Which of 15 crystals of three elements has a shear modulus of 33.87 GPa, within 3.00 GPa? The candidates were calculated one at a time with SevenNet-0+D3(BJ) in SevenNet 0.13.0 to answer this.

The following table gathers the mean nearest-neighbour distance of the candidates, taken from earlier calculations.

```
candidate     structure  mean nearest-neighbour distance (Å)
SiCO4             F-43m                                1.414
Bi3SbSe6            R3m                                2.884
NbTlO4             P2/c                                1.976
Sc6GaN7            Immm                                2.196
MgZnCl4            C2/m                                2.468
Al4SbAs3             Cm                                2.468
ZrHfI8               P2                                2.786
GeSn2Se6          P-31m                                2.614
Th2SeN2          I4/mmm                                2.552
MgZnSe2          Pmn2_1                                2.485
MgSiO3             C2/m                                1.704
TiNiGe     half-Heusler                                2.432
Y2InN3             Immm                                2.398
AlGa4P5             R3m                                2.356
In2BiSb           P-4m2                                2.864
```

The choice of candidates was guided by a trend seen earlier for crystals of three elements: where the mean nearest-neighbour distance is larger, the shear modulus is mostly lower.

For AlGa4P5, the first candidate, the calculated shear modulus is 27.20 GPa.

Since the result lies below the target, the next candidate has a smaller mean nearest-neighbour distance. It is NbTlO4, at 1.976 Å, and it gives 36.47 GPa.

This is the crystal the search was looking for, so no further candidates were examined.